### Which value of the pressure gives NaScO2 (I4_1/amd) the wanted lattice parameter c

At which pressure does the lattice parameter c of NaScO2 (I4_1/amd) come to 9.1938 Å, within 0.0100 Å? We answered this with PBEsol calculations in VASP 6.6.1. Only 0, 1.5, 3, 4.5 and 6 GPa are available as settings for the runs.

The run at 1.5 GPa gives 9.2911 Å.
It is known that pressure usually shortens the lattice parameters. The result so far was too high, so the next setting was 3 GPa. This gave 9.2380 Å.
The linear estimate is 4.2 GPa. The nearest setting we can use is 4.5 GPa. It gives 9.1880 Å.
This lies within the tolerance, which ends the search after three runs.